# Search over biaxial strain in the (0001) plane for a target mean nearest-neighbour distance of Cs4CdNi3F12 (R-3m)

This search looked for the biaxial strain in the (0001) plane that brought the mean nearest-neighbour distance of Cs4CdNi3F12 (R-3m) to 2.274 Å, within 0.001 Å, using PET-OMat-S+D3(BJ) calculations in UPET 0.3.1. The calculations could be set up only at the following settings: 0, +1.2, +2.4 and +3.6 %.

The starting point was +2.4 %, where the value came out as 2.267 Å. The value so far was too low. Since stretching a crystal usually moves its atoms apart, the next run used +3.6 %, which gave 2.274 Å. Since this lay within the tolerance, the search was complete.